# Finding the biaxial strain in the (001) plane at which ZrO2 (P4_2/mnm) reached the density we wanted

We wanted to find the biaxial strain in the (001) plane at which ZrO2 (P4_2/mnm) had a density of 5.27 g/cm³, give or take 0.01 g/cm³. For that we ran PBEsol in VASP 6.6.1. Only the settings 0, +1.2, +2.4 and +3.6 % are admissible for the calculations.

Our first try was at 0 %, which came out at 5.36 g/cm³. Since stretching a crystal usually lowers its density, and our value was too high, we went to +1.2 % next. It came out at 5.27 g/cm³. This was close enough to 5.27 g/cm³, so no further runs were needed.